## Steering the lattice parameter c of NbSbTe4 (P-6m2) with the pressure

This search looks for the pressure that gives NbSbTe4 (P-6m2) a lattice parameter c of 14.06 Å, within 0.02 Å. Each run is a calculation with PBE+D3(BJ) in the unnamed plane-wave code. The calculations could be run only at 0, 1, 2 and 4 GPa.

The first run, at 0 GPa, gives 14.15 Å. The value stands too high at this point. Because pressure usually shortens the lattice parameters, the right move is clear. The search goes to 2 GPa. There it finds 13.96 Å. By a linear estimate, the target lies near 0.9 GPa. The next run uses the closest setting, 1 GPa. It returns 14.07 Å. The value falls within the tolerance. With three runs, the search is complete.